# Identification of a crystal with a given maximum zone-centre phonon frequency without LO shift among crystals that contain platinum

Calculations with PET-OMat-S in UPET 0.3.1 are used to find, among 13 crystals that contain platinum, one with a maximum zone-centre phonon frequency without LO shift of 158.0 cm⁻¹ within 7.0 cm⁻¹. Each calculation treats a single candidate. The candidates are listed below with their mean atomic mass, which is known beforehand.

```
candidate       structure  mean atomic mass (u)
Al4Pt3Rh               R3                   100
FeNi3CuPt3          P-4m2                   110
Co2Ni9Pt           P4/mmm                    70
K2PtI3Br             Amm2                   105
Fe4Pt              I4/mmm                    84
Co3PtSi3Ge             R3                    66
Al4Ni3Cu2Pt          P3m1                    61
Co2Pt2SiGe3            Pm                    94
Ni5Pt2IrSi8            Pm                    69
FeNi6Pt              Pmm2                    75
HfPtSn       half-Heusler                   164
Co2NiPtAs2          P-62m                    87
Cu8Pt              I4/mmm                    78
```

Among crystals that contain platinum, a higher mean atomic mass has mostly gone with a lower maximum zone-centre phonon frequency without LO shift in earlier results, and the choice is made accordingly. Fe4Pt is calculated first and gives 280.8 cm⁻¹. Too high a result calls for a higher mean atomic mass. The candidate FeNi3CuPt3, at 110 u, gives 251.5 cm⁻¹. The value lies above the target. Choosing a higher mean atomic mass, the next candidate is HfPtSn at 164 u, giving 161.8 cm⁻¹. This is the crystal that was looked for, and the search stops here.